The aim was to find the pressure at which the lattice parameter c of ScAlO3 (C2/c) reached 5.0226 Å, within 0.0050 Å. This was determined by calculations with r2SCAN in the unnamed plane-wave code. The runs were restricted to the following settings: 0, 4, 8 and 12 GPa.

The search began at 0 GPa, where the calculation gave 5.0927 Å. 8 GPa was tried next and gave 5.0202 Å. It had been chosen because the value was too high and because pressure usually shortens the lattice parameters. The result lay within the tolerance around the target of 5.0226 Å, so no further run was made.